## Which share of Sn replaced by Si gives the target lattice parameter c for Sn (I4_1/amd)

To find out which share of Sn replaced by Si brought the lattice parameter c of Sn (I4_1/amd) to 2.79 Å (within 0.03 Å), I did a series of calculations in SIESTA 5.4.2 with LDA. Runs were possible at 0, 12.5, 50, 75 and 100 % and at no other settings.

Starting at 100 %, I got 2.64 Å. The result from the first run, made at an end setting, was too low. Because no setting existed past that end, the search could only continue in one direction, and 75 % gave 2.81 Å. Since that was close enough to 2.79 Å, no further runs were needed.